Using PBEsol in VASP 6.6.1, we search for the shear strain between [11-20] and [1-100] that brings the band gap of CsCdBr3 (P6_3/mmc) to 2.754 eV, accepting any result within 0.006 eV. The available settings are 0, +1.8, +3.6 and +5.4 %, and any answer must come from this list.

Our first calculation was done at +1.8 %. It gives 2.790 eV. This is too high. A single run says nothing about which way the value moves, so we tried +5.4 % as well and got 2.711 eV.

A linear estimate from the two most recent runs gives about +3.4 %. The nearest available setting is +3.6 %, which yields 2.752 eV. This result is inside the tolerance, so the search is complete.